Using GPAW and PBEsol, we search for the share of Ge replaced by Si at which NbCoGe (half-Heusler) reaches a transverse speed of sound of 3.817 km/s within 0.030 km/s. Calculations are available only at the following settings: 0, 25, 50, 75 and 100 %.

At 25 %, the first result is 3.697 km/s. One run cannot show whether to increase or decrease the setting, and the value is too low. At 75 % we obtain 3.953 km/s.

Drawing a straight line through the last two points gives an estimate of about 48 %. We run the nearest setting, 50 %, and get 3.821 km/s. That value lies close enough to the target of 3.817 km/s, and the search stops after three runs.

Below, the runs just described are set out in the order they were performed.

```json
[
  {"share replaced (%)": 25, "transverse speed of sound (km/s)": 3.697},
  {"share replaced (%)": 75, "transverse speed of sound (km/s)": 3.953},
  {"share replaced (%)": 50, "transverse speed of sound (km/s)": 3.821}
]
```